Searching crystals that contain indium for a given volume per atom

We search 12 crystals that contain indium for a volume per atom of 12.3 Å³, within 0.8 Å³. The calculations use r2SCAN+D3(BJ)-ATM in the unnamed code. One candidate is done at a time. Known beforehand: the mean atomic mass of every candidate.

```
candidate     structure  mean atomic mass (u)
Al2GaIn2As5         R3m                    73
AlInSbAs           P3m1                    85
Al2Ga2InP5         Imm2                    46
InGeTe3           P-31m                   114
AgInTe2           I-42d                   119
InAs           wurtzite                    95
Y2InCu3O6          C2/m                    48
AlIn5N6            P31m                    57
GaInF6              R-3                    37
GaIn5N6            P31m                    61
LiIn3        Cu3Au type                    88
YV2InO8             I-4                    36
```

For crystals that contain indium, a higher mean atomic mass mostly goes with a larger volume per atom. We use this to pick the next candidate.

The first candidate is YV2InO8. Its volume per atom comes out at 11.3 Å³.

Too low. Next comes a crystal with a higher mean atomic mass, GaInF6 (37 u). Result: 12.7 Å³.

This crystal matches the target 12.3 Å³. The search stops after two runs.